# Setting the biaxial strain in the (0001) plane to reach a chosen density in CdSnO3 (R32)

We want to find the biaxial strain in the (0001) plane at which the density of CdSnO3 (R32) reaches 7.209 g/cm³, within 0.020 g/cm³. We answer this with calculations using PBEsol in the unnamed code. The runs are limited to -3, -1.5, 0, +1.5 and +3 %.

The first run is at −1.5 %. It gives 7.306 g/cm³. The value so far is too high. We know that stretching a crystal usually lowers its density. So the next run used 0 %. It gave 7.199 g/cm³. This is within the tolerance, and the search is finished. An interpolation between the runs puts the exact value of 7.209 g/cm³ at about −0.14 %.